The task is to find the biaxial strain in the (0001) plane that gives KBe2BO3F2 (R32) a band gap of 5.999 eV within 0.005 eV. Each run is a PBE calculation in ABINIT 10.8.3. Only -2.25, -1.5, -0.75 and 0 % are available as settings for the runs.

At 0 %, the first calculation gives 6.057 eV.
The first result, taken at the outermost setting, exceeded the target. The search can only move one way from there, so -1.5 % followed, giving 6.001 eV.
The value is acceptably close to 5.999 eV, so no further runs are needed.